### Candidate search by formation energy across crystals of space group P-3m1 that contain aluminium

Target: a formation energy of -0.174 eV/atom, within 0.030 eV/atom, among 11 crystals of space group P-3m1 that contain aluminium. Each candidate is calculated in turn with LDA in Quantum ESPRESSO 7.5. Below are the candidates with their volume per atom, obtained in earlier calculations.

| candidate | volume per atom (Å³) |
|---|---|
| Be2AlRh3 | 11.155 |
| Hf2AlRu3 | 15.041 |
| Al3Co2Ir | 11.744 |
| AlIn2P3 | 18.435 |
| AlIn2N3 | 10.830 |
| AlAg | 15.823 |
| TaAl | 16.509 |
| TiAl | 15.961 |
| BeAl2Rh3 | 12.024 |
| Al3Ni2Ru | 11.946 |
| AlIn2As3 | 20.585 |

For crystals of space group P-3m1 that contain aluminium, earlier results link a larger volume per atom to a higher formation energy in most cases. The choice of candidates follows that trend.

A first calculation for TaAl returns -0.002 eV/atom. That is too high, so a crystal with a smaller volume per atom is next: Hf2AlRu3, with a volume per atom of 15.041 Å³. It gives -0.778 eV/atom. From the last two results, a linear estimate calls for a volume per atom of roughly 16.184 Å³. Next is TiAl, with 15.961 Å³, returning -0.157 eV/atom. Target of -0.174 eV/atom met. This crystal is the one the search was after.